At which biaxial strain in the (001) plane does the mean nearest-neighbour distance of TaNbMo2P4 (Amm2) reach 2.481 Å, within 0.003 Å? This is answered with MACE-MPA-0 calculations in MACE. Runs are available only at -1.5, 0, +1.5 and +3 %.

The search begins at 0 %, with a result of 2.460 Å. The last result was too low. Given that stretching a crystal usually moves its atoms apart, +1.5 % is chosen next. It yields 2.479 Å. This meets the target of 2.481 Å within tolerance, so no further runs are needed.